Among 12 crystals that contain gallium we look for a crystal whose minimum direct gap is 1.03 eV to within 0.08 eV. Each candidate is calculated separately with PBEsol, using VASP. Values of formation energy, known from earlier calculations, are as follows for each candidate.

| candidate | formation energy (eV/atom) |
|---|---|
| Sc2GaInN4 (C2/m) | −0.9976 |
| Ga5BP6 (P3m1) | −0.2802 |
| Ga2AsP (P-4m2) | −0.3521 |
| Ga4InAs3P2 (R3m) | −0.3003 |
| Al4GaIn3O12 (R3) | −2.3942 |
| GaAl3As4 (Pm) | −0.3949 |
| La2AlGaO6 (I4/m) | −3.1271 |
| Ga4SbAs2P (I-42m) | −0.2706 |
| ScGa2BN4 (Pm) | −0.7899 |
| AlGa3P4 (R3m) | −0.4461 |
| ScGaB2N4 (P-42m) | −0.7648 |
| YAlGa2N4 (R3m) | −0.7656 |

For crystals that contain gallium, earlier results suggest that a higher formation energy usually comes with a smaller minimum direct gap, so the choice follows that trend.

The calculation for Ga4SbAs2P, the first candidate, gives a minimum direct gap of 0.46 eV.

The last value is too low. Choosing a lower formation energy leads to ScGa2BN4, with a formation energy of −0.7899 eV/atom, which gives 2.52 eV.

From a linear estimate, the target corresponds to a formation energy of roughly −0.4143 eV/atom. We therefore calculate GaAl3As4, whose formation energy of −0.3949 eV/atom is nearest to this, and obtain 1.10 eV.

With a result this close to 1.03 eV, this crystal is the one looked for, and the search is complete.